This search addresses the share of As replaced by P at which ZnAlAsS (R3m) attains a lattice parameter b of 3.891 Å (tolerance 0.004 Å), using VASP 6.6.1 at the PBEsol level. Calculations were restricted to 0, 33.3, 66.7 and 100 %.

The search is started at 66.7 %, where 3.863 Å is obtained. Since the value is too low and its dependence on the setting is not yet known, a run at 100 % is added, giving 3.834 Å. A straight line through the last two runs reaches the target at about 35 %. The nearest available setting, 33.3 %, gives 3.893 Å. The result falls within the tolerance, and the search was terminated at this point.